## On the biaxial strain in the (10-10) plane at which TeO3 (R-3c) attains a set electronic permittivity

Sought: the biaxial strain in the (10-10) plane at which the electronic permittivity of TeO3 (R-3c) reaches 5.240, within 0.009. This is answered by calculations with PBEsol in the unnamed plane-wave code. Calculations are possible at -1.6, -0.8, 0 and +0.8 % and at no other setting.

The search begins at 0 %, which gives 5.344. Too high. Since one run does not show which way to go, -0.8 % is tried next and gives 5.286.

A straight line through the last two runs reaches the target at about -1.43 %. The nearest available setting, -1.6 %, gives 5.240. The target of 5.240 is met within the tolerance. The search is complete after three runs.